We search for the biaxial strain in the (010) plane that brings the mean nearest-neighbour distance of Al3In2P4N (Cm) to 2.260 Å within 0.002 Å, using PBEsol in VASP. The setup permits calculations at -2, -1, 0, +1 and +2 % and at no other settings.

Starting at +2 %, the result is 2.279 Å. The current result is too high, and stretching a crystal usually moves its atoms apart. The search therefore tries +1 % next and obtains 2.270 Å. A linear estimate from the last two results points to roughly -0.1 %, so the next run goes to 0 %, the closest available setting, and returns 2.261 Å. That result meets the tolerance, and the search ends after three runs.